Goal: find the biaxial strain in the (001) plane at which CrMoO6 (Amm2) has a density of 3.71 g/cm³ within 0.01 g/cm³, using PBEsol calculations in VASP. Sampling is restricted to -1.5, -0.75, 0, +0.75 and +1.5 %, with nothing in between.

At +1.5 %, the first run gives 3.65 g/cm³.

Next is +0.75 %, chosen because stretching a crystal usually lowers its density and the value so far is too low. It gives 3.67 g/cm³.

By a linear estimate, the target lies at about -0.75 %. Running at the nearest setting, -0.75 %, yields 3.71 g/cm³.

This falls within the tolerance, so the search for 3.71 g/cm³ ends with three runs.